Suppose we need the mean nearest-neighbour distance of SiGe2Pb (R3m) to be 2.5212 Å, to within 0.0007 Å. At which strain along [0001] under uniaxial stress does that happen? Calculations with PBE in GPAW can tell us. For this question, the allowed settings are 0, +0.8, +1.6 and +2.4 %. A run at any other setting is not possible.

To begin, a run at 0 % yields 2.5166 Å. So far the value is too low. Since stretching a crystal usually moves its atoms apart, the next setting should lie on the side this points to, so we try +0.8 %. It gives 2.5216 Å. Since this lies within the tolerance, no further runs are needed.